## Finding a crystal with a given density among crystals of space group P-3m1

Calculations with PBEsol in VASP are used to search 10 crystals of space group P-3m1. The target is a density of 7.98 g/cm³, with a tolerance of 0.20 g/cm³. One candidate is calculated at a time. Below, the candidates appear with their known mean atomic mass.

| candidate | mean atomic mass (u) |
|---|---|
| CaMn2P2 | 42 |
| La2YScO6 | 51 |
| CoCu | 61 |
| Rb4TiPtBr12 | 86 |
| Ti8Al4CN3 | 34 |
| TaMo2C2N | 68 |
| Ca3HfTi2O9 | 36 |
| Cs2CdHgBr6 | 106 |
| TiNb2N3 | 46 |
| Zr7VN8 | 50 |

Among crystals of space group P-3m1, a higher mean atomic mass mostly goes with a higher density. We use this to guide the search. The starting candidate is TaMo2C2N. The value obtained is 10.95 g/cm³. The value is too high. A lower mean atomic mass is called for, so Ti8Al4CN3 comes next (34 u). The result is 4.33 g/cm³. A straight line through the last two results puts the target at a mean atomic mass of about 53 u. Of the remaining candidates, La2YScO6 comes nearest, at 51 u. It gives 5.33 g/cm³. The value is too low. A higher mean atomic mass is called for, so CoCu comes next (61 u). The result is 9.36 g/cm³. This search closes without a result after four runs. Its guiding rule and the values found so far point to a mean atomic mass above 51 u and below 61 u. No candidate left untried lies in that window. The best approach was 9.36 g/cm³, for CoCu.